Our question is which of 11 crystals of three elements has a band gap equal to 6.33 eV, within a tolerance of 0.20 eV. We answer it by calculating one candidate at a time, with GLLB-SC in GPAW 26.7.0. The crystal structures used here had previously been relaxed with PBEsol. The table below gives the mean atomic mass of each candidate, which is known in advance.

| candidate | mean atomic mass (u) |
|---|---|
| Ga2InN3 (P-3m1) | 49 |
| Cs2PdC2 (P-3m1) | 79 |
| NbInO4 (Cmmm) | 45 |
| Al4AsP3 (Pm) | 34 |
| LiNbO3 (R-3c) | 30 |
| ZnCd3Se4 (Cm) | 90 |
| AlGa3P4 (P-43m) | 45 |
| Tl2ICl (Amm2) | 143 |
| Pb3Te2Se (P-3m1) | 159 |
| LiH2N (I-4) | 6 |
| Ba4Nb2O9 (P6_3/m) | 59 |

Among crystals of three elements, a higher mean atomic mass has mostly gone together with a smaller band gap in earlier results. This helps us decide which candidate to try next. A first calculation is made for Cs2PdC2. The result is 3.41 eV. We are below the target, so we look for a lower mean atomic mass. The choice falls on LiH2N, with 6 u, which gives 6.38 eV. This crystal meets the target within the tolerance, which concludes the search.